## Matching a target volume per atom among crystals of three elements

The aim is to find, among 8 crystals of three elements, one with a volume per atom of 17.263 Å³, to within 0.300 Å³. Candidates are calculated one after another with PET-OMat-S, using UPET 0.3.1.

Each candidate's mean atomic mass is known beforehand:

```json
[
  {"candidate": "LiCu2P2 (I4/mmm)", "mean atomic mass (u)": 39.2},
  {"candidate": "VMoC2 (P3m1)", "mean atomic mass (u)": 42.7},
  {"candidate": "Cu3SeC (Amm2)", "mean atomic mass (u)": 56.3},
  {"candidate": "CoCuAg (P3m1)", "mean atomic mass (u)": 76.8},
  {"candidate": "YInN2 (Cm)", "mean atomic mass (u)": 57.9},
  {"candidate": "Sr2Pd3Pt (R-3m)", "mean atomic mass (u)": 114.9},
  {"candidate": "Hf2Ni3S2 (R-3m)", "mean atomic mass (u)": 85.3},
  {"candidate": "MnCuSe2 (P3m1)", "mean atomic mass (u)": 69.1}
]
```

The choice is guided by a trend seen earlier for crystals of three elements. Those with a higher mean atomic mass mostly show a larger volume per atom.

For Cu3SeC, the first candidate, the result is 12.852 Å³. The value falls short, so the next choice is Hf2Ni3S2, with a higher mean atomic mass of 85.3 u. It comes out at 14.740 Å³. That is below the target, so the next candidate has a higher mean atomic mass: Sr2Pd3Pt, at 114.9 u. It gives 20.700 Å³. After three runs, the search ends without a match. The results so far, together with the rule that guided the search, place the wanted mean atomic mass between 85.3 u and 114.9 u, but none of the untried candidates falls in that range. The closest result was that of Hf2Ni3S2, at 14.740 Å³.